Out of 8 crystals of space group P3m1 that contain selenium, one with a formation energy of -0.537 eV/atom is sought, within 0.040 eV/atom. Each candidate is calculated in turn with LDA in SIESTA.

For each candidate, the mean atomic mass is already available:

```
candidate,mean atomic mass (u)
Mg3TeSeS,52
Hg4TeSe2S,140
Cd4TeSe2S,96
Zn4TeSe2S,72
NbPt3Se7S,105
Ga2Au2TeSe3,112
GaInSe2,86
NbMoSeS3,61
```

In crystals of space group P3m1 that contain selenium, as earlier results show, the formation energy mostly rises with the mean atomic mass: a higher mean atomic mass goes with a higher formation energy. This guides the search.

1. Cd4TeSe2S is calculated first. The result is -0.479 eV/atom.
2. The result is above the target. A crystal with a lower mean atomic mass is next, Zn4TeSe2S at 72 u, and it gives -0.527 eV/atom.

The target of -0.537 eV/atom is met by Zn4TeSe2S, at -0.527 eV/atom. That took two runs.